**Determination of the biaxial strain in the (001) plane at which Zr2HfTi3N6 (Cm) attains a target density**

For Zr2HfTi3N6 (Cm), the biaxial strain in the (001) plane giving a density of 7.983 g/cm³, with a tolerance of 0.030 g/cm³, was searched for. The calculations were carried out at the PBEsol level using VASP. Runs are available at -3, -1.5, 0, +1.5 and +3 % only.

The starting point was 0 %, for which 7.741 g/cm³ was found. A value that is too low has been obtained up to this point. Since stretching a crystal usually lowers its density, the setting -3 % is selected next, and the result is 8.083 g/cm³. A straight line through the last two runs reaches the target at about -2.1 %. The nearest available setting, -1.5 %, was used next and gave 7.909 g/cm³. The target of 7.983 g/cm³ is bracketed by the results for -3 % and -1.5 %, two neighbouring settings, yet it is not met within the tolerance by either. Of the two, -1.5 % comes closest, with 7.909 g/cm³. If a straight line is drawn between the results, the target is reached at about -2.1 %.